We have 13 crystals that contain gallium, and we want to find one with a minimum direct gap of 1.537 eV, within 0.100 eV. The minimum direct gap is calculated with PBE0@PBE in GPAW, one candidate at a time. The crystal structures used here were relaxed beforehand with a different method, PBEsol. For each candidate, the mean atomic mass is already available. The table below lists it.

| candidate | structure | mean atomic mass (u) |
|---|---|---|
| GaInBi2O6 | P-6m2 | 70 |
| SrGa2As2 | P2_1/c | 75 |
| Al2GaInO6 | Cm | 33 |
| BaAlGaBr2O3 | P-62c | 55 |
| Y2GaInO6 | P-6m2 | 46 |
| Al2GaIn3P6 | P3m1 | 54 |
| AlGaIn2S6 | P-6m2 | 52 |
| AlGa4Sb5 | I-4 | 91 |
| GaInP2 | Cm | 62 |
| GaN | rock salt | 42 |
| Ga5InAs6 | Cm | 76 |
| GaInHgS4 | Aem2 | 73 |
| Y3AlGa2N6 | Cm | 43 |

When we choose among the candidates, a pattern from earlier results helps. In crystals that contain gallium, those with a higher mean atomic mass mostly have a smaller minimum direct gap. Our first choice is Al2GaInO6, and the calculation gives 5.324 eV. Since the value exceeds the target, the next candidate should have a higher mean atomic mass. The calculation for Ga5InAs6, whose mean atomic mass is 76 u, gives 1.504 eV. We can stop here: this crystal meets the target of 1.537 eV.